For Ti2SiGe (P2/m), the strain along [100] under uniaxial stress is adjusted until the volume per atom comes to 15.228 Å³, within 0.010 Å³. The volume per atom is calculated with PBE in the unnamed code. Runs are available only at -3.6, -2.4, -1.2 and 0 %.

The search starts at 0 %. The result is 15.423 Å³. So far the result is too high. Because stretching a crystal usually gives it more volume, the search moved to −1.2 %. That run gave 15.329 Å³.

A linear estimate from the last two runs puts the target near −2.5 %. The closest setting is −2.4 %, which gives 15.234 Å³. The target of 15.228 Å³ is reached within the tolerance. The search ends here after three runs.